Here we search for a band gap of 3.307 eV, within 0.100 eV, among 9 crystals of three elements. Candidates are calculated one at a time with optB88-vdW in CP2K. For the geometry, we used structures that had already been relaxed with PBEsol. Before starting, here is the mean atomic mass of every candidate:

| candidate | structure | mean atomic mass (u) |
|---|---|---|
| Sc3In5N8 | Cmm2 | 51.31 |
| LiGaO2 | P4_12_12 | 27.17 |
| Zr3CN2 | P-3m1 | 52.28 |
| ZrHf2C3 | P-3m1 | 80.71 |
| SrHfO3 | cubic perovskite | 62.82 |
| SrCu2Ge2 | I4/mmm | 71.99 |
| ZrHfN2 | P4/mmm | 74.43 |
| MgZn3O4 | Cm | 35.56 |
| Si3Ge3N8 | P3 | 29.59 |

Earlier results tell us something useful here: among crystals of three elements, the band gap is mostly smaller when the mean atomic mass is higher. The choice of candidates follows this trend. The first candidate is Sc3In5N8, and its band gap comes out as 0.966 eV. Since we are below the target, we move to a lower mean atomic mass and try LiGaO2, with a mean atomic mass of 27.17 u. This gives 3.319 eV. This lies within the tolerance of the target, so we have found our crystal.